## A target elastic constant C11 among crystals of space group P-4m2 that contain nitrogen

The task is to identify which of 10 crystals of space group P-4m2 that contain nitrogen reaches an elastic constant C11 of 235.54 GPa within 9.00 GPa. Calculations with PET-MAD-S 1.6 in UPET 0.3.1 treat one candidate at a time.

Earlier calculations provide the formation energy for all candidates. These values are collected below.

| candidate | formation energy (eV/atom) |
|---|---|
| KNaPbN2 | 0.422 |
| YGaN2 | -1.006 |
| GaAlN2 | -1.157 |
| RbYCdN2 | -0.481 |
| NaTiCuN2 | -0.679 |
| CsYCdN2 | -0.494 |
| ZrHfN2F2 | -2.612 |
| Cu2NF | -0.227 |
| KYCdN2 | -0.492 |
| Al2PN | -0.922 |

For crystals of space group P-4m2 that contain nitrogen, earlier results indicate that the formation energy and the elastic constant C11 mostly move in opposite directions: a higher formation energy tends to accompany a smaller value of elastic constant C11. The choice of candidates follows this. The calculation for KYCdN2, taken first, yields 102.29 GPa. The result lies below the target. The search therefore moves to GaAlN2, whose formation energy is lower at -1.157 eV/atom, and obtains 400.13 GPa. A straight line through the previous two results reaches the target at a formation energy of about -0.790 eV/atom. Calculating NaTiCuN2, the closest remaining candidate at -0.679 eV/atom, gives 175.87 GPa. A linear estimate from the last two results puts the target near a formation energy of -0.806 eV/atom. The nearest remaining candidate is Al2PN (-0.922 eV/atom), which yields 240.20 GPa. The crystal therefore meets the requirement, and no further candidate is examined.